### Screening crystals of space group P-62m for a target band gap

The aim is to identify, among 10 crystals of space group P-62m, a crystal whose band gap is 4.9 eV within 0.1 eV. Candidates are calculated sequentially with HSE06@PBE, using GPAW 26.7.0. Geometries were taken from a prior relaxation with r2SCAN.

Known values of the mean atomic mass are available for all candidates and are given in the following table.

| candidate | mean atomic mass (u) |
|---|---|
| Ca2PH3O6 | 17.51 |
| Rb5AgTe3 | 102.00 |
| Y3CF5 | 41.52 |
| K5NaS3 | 34.96 |
| K5NaTe3 | 66.81 |
| NaCaP | 31.35 |
| Ca2H3NO6 | 16.10 |
| Y3CCl5 | 50.66 |
| Zn2SnF6 | 40.38 |
| CaLiP | 26.00 |

Earlier results for crystals of space group P-62m show that those with a higher mean atomic mass mostly have a smaller band gap. This guides the choice of candidates.

The search begins with Y3CF5, which gives 2.2 eV. This is below the target, so a crystal with a lower mean atomic mass is taken next: Ca2H3NO6, with a mean atomic mass of 16.10 u. It gives 4.9 eV. This lies within the tolerance, which identifies this crystal as the one sought.